Goal: find the pressure that gives CuAgO4 (Amm2) a volume per atom of 10.07 Å³, to within 0.04 Å³. Each run is a PBEsol calculation in VASP 6.6.1. Calculations exist for 0, 2.5, 5 and 7.5 GPa and for no other settings.

We start at 0 GPa. The result is 10.42 Å³.

The value so far is too high. Since pressure lowers the volume per atom, the next setting is 2.5 GPa. It gives 10.07 Å³. This is within the tolerance, so the search ends.